Finding a match for a given minimum direct gap in crystals of space group Fm-3m that contain fluorine

There are 8 crystals of space group Fm-3m that contain fluorine. We need one with a minimum direct gap of 2.4 eV within 0.2 eV. Each candidate is run separately with PBE in SIESTA. The input structures had already been relaxed using PBEsol.

Candidates and their known mean atomic mass:

<table>
<tr><th>candidate</th><th>mean atomic mass (u)</th></tr>
<tr><td>ScInTl2F6</td><td>68.25</td></tr>
<tr><td>Cs2NaGaF6</td><td>47.25</td></tr>
<tr><td>Cs2PdF6</td><td>54.03</td></tr>
<tr><td>GaInTl2F6</td><td>70.73</td></tr>
<tr><td>Cs2NaInF6</td><td>51.76</td></tr>
<tr><td>InTl2BiF6</td><td>84.65</td></tr>
<tr><td>Cs2NaScF6</td><td>44.78</td></tr>
<tr><td>Cs2NiF6</td><td>48.72</td></tr>
</table>

Earlier results on crystals of space group Fm-3m that contain fluorine are used here. In that group, the minimum direct gap is mostly smaller where the mean atomic mass is higher. InTl2BiF6 is calculated first and gives 1.4 eV. The result is below target. We move to a lower mean atomic mass and pick GaInTl2F6 (70.73 u). Result: 2.1 eV. By a straight line through the last two results, the target lies near 64.76 u in mean atomic mass. ScInTl2F6 is closest at 68.25 u. It gives 2.3 eV. This crystal fits the target 2.4 eV. The search ends here, after three runs.